Selecting crystals of space group Cmmm that contain oxygen by band gap

Which of 12 crystals of space group Cmmm that contain oxygen has a band gap of 3.79 eV, within 0.05 eV? The band gap is calculated with PBE0 in VASP 6.6.1, one candidate at a time. The structures had been relaxed with PBE before these calculations.

The mean atomic mass of each candidate is already known and listed below.

```
candidate	mean atomic mass (u)
ErNbO4	54
ZrSiO4	31
GeSnO4	43
HfGeO4	53
ScTaO4	48
HfTi3O8	38
YbNbO4	55
TiSiO4	23
HfSiO4	45
SiCO4	17
SnSiO4	35
TiGeO4	31
```

Earlier results for crystals of space group Cmmm that contain oxygen show that those with a higher mean atomic mass mostly have a larger band gap. This guides the choice of candidates.

For SnSiO4, the first candidate, the band gap comes out at 4.34 eV. Since the value is above the target, the next candidate has a lower mean atomic mass: TiSiO4 at 23 u, giving 3.42 eV. The result falls short of the target. Moving to a higher mean atomic mass, we take ZrSiO4 (31 u), which gives 3.80 eV. The search therefore ends: this is the crystal sought.